At which biaxial strain in the (100) plane does the minimum direct gap of Cs2GeSnBr6 (P4/m) reach 0.33 eV, within 0.01 eV? I answer this with PBE calculations in CP2K. The geometries come from an earlier relaxation with PBEsol. Available settings: 0, +0.8, +1.6 and +2.4 %. Calculations at other settings are not possible.

I start at +0.8 % and obtain 0.29 eV. The value is below the target. To find the direction, I run a second point at +1.6 %, which gives 0.33 eV. This meets the target within the tolerance, which ends the search after two runs.